Which of these 13 crystals of four elements has an effective electron mass of 0.228 mₑ, within 0.050 mₑ? We calculate the effective electron mass one candidate at a time, using r2SCAN+D4 in VASP.

Minimum direct gap for each candidate, known from earlier calculations:

```
candidate    structure  minimum direct gap (eV)
K3NaTe2O6          P-3                      4.2
Hg3Bi2S2Cl8       C2/m                      3.5
In4TeSeS2         P3m1                      0.7
Al5SbAs5P           Cm                      1.0
InSb2BrO4       P4/mmm                      2.0
Zn4CdSe2S3         R3m                      1.8
Cd3Bi2S2Cl8       C2/m                      3.1
AlInAsP           Pmm2                      1.6
Zn3Cd2TeSe4       Imm2                      1.1
Ga4TeSeS2         P3m1                      0.9
RbCaIBr2          Pmma                      4.2
H4C4NO            C2/c                      2.8
MgCd2Te2Se          Cm                      1.6
```

Earlier results for crystals of four elements show that a larger minimum direct gap mostly goes with a larger effective electron mass. This guides the choice. Run 1 is Al5SbAs5P. The effective electron mass comes out at 0.344 mₑ. Too high. We choose In4TeSeS2, with a smaller minimum direct gap of 0.7 eV. It gives 0.132 mₑ. Linear estimate from the last two results: minimum direct gap near 0.8 eV. Closest remaining candidate: Ga4TeSeS2, at 0.9 eV. Result: 0.199 mₑ. This is the crystal that was looked for. The search ends after three runs.